# Finding the pressure that gives MgAgAuSn (F-43m) a chosen volume per atom

The question: at which pressure does the volume per atom of MgAgAuSn (F-43m) reach 19.359 Å³, within 0.070 Å³? Calculations with rev-vdW-DF2 in VASP answer it. Only the settings 0, 1.5, 3 and 4.5 GPa are open to us.

At 0 GPa, the first run yields 19.526 Å³. So far the value is too high. We know that pressure lowers the volume per atom. The search therefore moves to 3 GPa. The result is 18.842 Å³. The target lies between the results at 0 GPa and 3 GPa. So the next run is at 1.5 GPa, between the two. It gives 19.166 Å³. The search ends without a match. Settings 0 GPa and 1.5 GPa sit next to each other. Their results enclose 19.359 Å³. Neither is close enough. The best run is 0 GPa, giving 19.526 Å³. A linear estimate places the target at about 0.7 GPa.